PtSnS4 (P2/m): search over biaxial strain in the (001) plane for a target density

Aim of this series: the biaxial strain in the (001) plane giving PtSnS4 (P2/m) a density of 6.11 g/cm³ within 0.01 g/cm³, found from runs with MACE-MPA-0+D3(BJ) in MACE 0.3.16. The runs were limited to -2.25, -1.5, -0.75 and 0 %. No other settings were possible.

The series began at 0 %, with a result of 5.98 g/cm³. Result too low. Because stretching a crystal usually lowers its density, the search moved to −1.5 %, which returned 6.11 g/cm³. That met the target within the tolerance. The search was closed after two runs.